Screening crystals of space group P4/mmm for a target c-axis thermal expansion coefficient at 300 K

Among 8 crystals of space group P4/mmm, which one has a c-axis thermal expansion coefficient at 300 K of 59.34 ×10⁻⁶/K, to within 2.00 ×10⁻⁶/K? Candidates are calculated one after the other with r2SCAN in VASP. The following table gives the formation energy of each candidate, taken from previous calculations.

| candidate | formation energy (eV/atom) |
|---|---|
| K2NiCl4 | −1.62 |
| TaRh | −0.49 |
| SrAgO2 | −1.70 |
| SrAuO2 | −1.62 |
| K2PdCl4 | −1.61 |
| K2PtCl4 | −1.57 |
| TaPd | −0.28 |
| TaPt | −0.69 |

For crystals of space group P4/mmm, previous results indicate that the c-axis thermal expansion coefficient at 300 K is mostly smaller where the formation energy is higher. The next candidate is chosen on this basis.

1. The search begins with TaPd. Its c-axis thermal expansion coefficient at 300 K is calculated to be 7.55 ×10⁻⁶/K.
2. This is too low, so a crystal with a lower formation energy is chosen next: K2PtCl4, with a formation energy of −1.57 eV/atom. It gives 57.90 ×10⁻⁶/K.

With this result the search is complete after two runs. The crystal matches 59.34 ×10⁻⁶/K within the tolerance.